Selecting a crystal by its electron affinity from among films with (010) faces that contain bromine

We search 8 films with (010) faces that contain bromine for one whose electron affinity equals 3.33 eV within 0.07 eV. Each candidate requires a calculation with PBE, carried out in VASP 6.6.1. Earlier calculations give the band gap for each candidate, as shown below.

```
candidate      crystal structure                    film  band gap (eV)
LiAg3Br4(010)               C2/m                   4.1 Å          2.671
LaSeBr(010)                 Pnma                   4.5 Å          2.772
KScBr4(010)                 Cmmm                   5.3 Å          2.679
RbAuBr3(010)                C2/m                   7.5 Å          1.236
CuTe2Br(010)              P2_1/c                   7.2 Å          0.195
Li2AgBr3(010)               C2/m                  12.0 Å          2.574
CsPbBr3(010)                Pnma                   9.3 Å          3.292
Ca2BrF3(010)                   –  8 Å, Br at the surface          2.407
```

In earlier results for films with (010) faces that contain bromine, the band gap and the electron affinity mostly move in opposite directions: a larger band gap goes with a smaller electron affinity. This is used to select the next candidate.

For RbAuBr3(010), taken first, the result is 5.27 eV. This is too high, so a crystal with a larger band gap is chosen next: CsPbBr3(010), with a band gap of 3.292 eV. It gives 2.71 eV. According to a straight line through the last two points, the target lies at a band gap of about 2.794 eV. The remaining candidate closest to this is LaSeBr(010) (2.772 eV), giving 3.35 eV. This crystal is therefore the one that was sought, and the search ends here.